Search for a specified work function in films that contain silicon

Using PBEsol in the unnamed plane-wave code, we calculate the work function of 13 films that contain silicon one by one until a value of 4.879 eV, within 0.040 eV, is found.

Values of mean nearest-neighbour distance for all candidates, known from earlier calculations, are collected in the table below.

| candidate | crystal structure | film | mean nearest-neighbour distance (Å) |
|---|---|---|---|
| W2SiGe(11-20) | P-6m2 | 6.3 Å | 2.503 |
| Si6GeC(11-20) | R3m | 7.4 Å | 2.170 |
| SiC4(10-11) | R-3m | 9.5 Å | 1.575 |
| NbSiAs(100) | – | 10 Å, As at the surface | 2.564 |
| Fe3NiSi2(010) | Amm2 | 7.8 Å | 2.331 |
| NbSi2(11-20) | P6_422 | 8.7 Å | 2.544 |
| ThRhSi3(100) | I4mm | 8.5 Å | 2.492 |
| HfCo2Si2(100) | I4/mmm | 3.7 Å | 2.304 |
| SiGe2Pb(010) | Pmn2_1 | 8.5 Å | 2.453 |
| Y4Ni3Si(001) | – | 11 Å, Si at the surface | 2.591 |
| AlFe4Si2(001) | – | 10 Å, Si at the surface | 2.412 |
| NiSi(100) | Pnma | 10.2 Å | 2.262 |
| Ru2SiGe(100) | P2_1 | 4.8 Å | 2.415 |

Earlier results for films that contain silicon show that those with a larger mean nearest-neighbour distance mostly have a smaller work function. This guides the choice of candidates.

1. We start with Fe3NiSi2(010), which gives 4.768 eV.
2. Being below the target, the result calls for a smaller mean nearest-neighbour distance. The next candidate, NiSi(100) at 2.262 Å, gives 4.897 eV.

With a result matching 4.879 eV, this crystal is the one sought, identified after two runs.